## Choosing share of Sb replaced by As to set the bulk modulus of Al2SbP (P-4m2)

I search for the share of Sb replaced by As that brings the bulk modulus of Al2SbP (P-4m2) to 68.09 GPa ± 0.80 GPa, calculating with PBE in VASP. Available settings: 0, 33.3, 66.7 and 100 %. Calculations at other settings are not possible.

My first run is at 66.7 %. It gives 70.36 GPa. That is too high, and one run does not show which way to go, so I try 100 %. It gives 74.77 GPa. That moved away from the target. The next run is on the other side, at 33.3 %, and gives 66.36 GPa. The search ends without a match. Results for 33.3 % and 66.7 %, adjacent settings, fall on either side of 68.09 GPa, and both are outside the tolerance. 33.3 % comes closest at 66.36 GPa. Interpolating linearly between them, I estimate the target setting at about 48 %.